## Selecting a crystal from films that contain phosphorus by its ionisation energy

Among 12 films that contain phosphorus, I look for one whose ionisation energy is 5.412 eV within 0.100 eV. Each candidate gets its own LDA calculation in SIESTA 5.4.2.

The mean nearest-neighbour distance of each candidate is known from earlier calculations and is listed below.

```
candidate            crystal structure                     film  mean nearest-neighbour distance (Å)
Ba2PCl(11-20)                     R-3m                    6.8 Å                                3.053
Ca4SbPO(100)                      I4mm                    4.5 Å                                2.471
Ga3AsP2(010)                      Imm2                   17.5 Å                                2.356
Al4PN3(11-20)                     P3m1                    6.5 Å                                1.882
Y3P3Se2O10(100)                      –  10 Å, Se at the surface                                1.740
Na3P(0001)                    P6_3/mmc                   17.5 Å                                2.829
Ga3As2P(11-20)                    P3m1                    5.9 Å                                2.388
YPO4(100)                            –   10 Å, O at the surface                                1.663
AlP(11-20)                    wurtzite                    9.7 Å                                2.331
Al2Ga2In2As3P3(100)                  –    8 Å, P at the surface                                2.413
Y3P3S2O10(100)                       –   10 Å, S at the surface                                1.723
InP(10-10)                    wurtzite                    3.6 Å                                2.490
```

The choice follows what earlier results show for films that contain phosphorus, namely that the ionisation energy tends to fall as the mean nearest-neighbour distance rises. I start with Na3P(0001), which gives 2.443 eV. The result is below the target. Next is Al4PN3(11-20), with a smaller mean nearest-neighbour distance of 1.882 Å, which gives 5.004 eV. From the last two results, a linear estimate puts the target at a mean nearest-neighbour distance of about 1.731 Å. Among the remaining crystals, Y3P3S2O10(100) is closest with 1.723 Å. It gives 5.360 eV. This crystal meets the target, and I end the search.